Target: a density of 6.406 g/cm³ within 0.400 g/cm³. Candidates: 17 crystals of space group Pm-3m that contain oxygen. Calculations: PBE, VASP, one at a time.

Candidates and their known mean atomic mass:

```json
[
  {"candidate": "Al3BiO", "mean atomic mass (u)": 61},
  {"candidate": "Zn3PbO", "mean atomic mass (u)": 84},
  {"candidate": "K3OF", "mean atomic mass (u)": 30},
  {"candidate": "Ti4N3O", "mean atomic mass (u)": 31},
  {"candidate": "TaAl3O", "mean atomic mass (u)": 56},
  {"candidate": "Pb4O", "mean atomic mass (u)": 169},
  {"candidate": "Ta3N3O", "mean atomic mass (u)": 86},
  {"candidate": "K3CO", "mean atomic mass (u)": 29},
  {"candidate": "Tl3BiO4", "mean atomic mass (u)": 111},
  {"candidate": "Na3AlO3", "mean atomic mass (u)": 21},
  {"candidate": "Ga2O3", "mean atomic mass (u)": 37},
  {"candidate": "LuGe3O", "mean atomic mass (u)": 82},
  {"candidate": "Zr3SiO8", "mean atomic mass (u)": 36},
  {"candidate": "Ta3SiO4", "mean atomic mass (u)": 79},
  {"candidate": "W3O4", "mean atomic mass (u)": 88},
  {"candidate": "SnBi3O", "mean atomic mass (u)": 152},
  {"candidate": "GaO4", "mean atomic mass (u)": 27}
]
```

Earlier results for crystals of space group Pm-3m that contain oxygen show that those with a higher mean atomic mass mostly have a higher density. This guides the choice among the candidates.

For Zr3SiO8, the first candidate, the density is 5.674 g/cm³. Since the last result is too low, the next candidate has a higher mean atomic mass: Ga2O3, at 37 u, giving 5.568 g/cm³. Result for Ga2O3: further from the target, against expectation from mean atomic mass. The search continues nonetheless. Since the last result is too low, the next candidate has a higher mean atomic mass: TaAl3O, at 56 u, giving 6.702 g/cm³. The target is 6.406 g/cm³, and this crystal meets it. Total: three runs.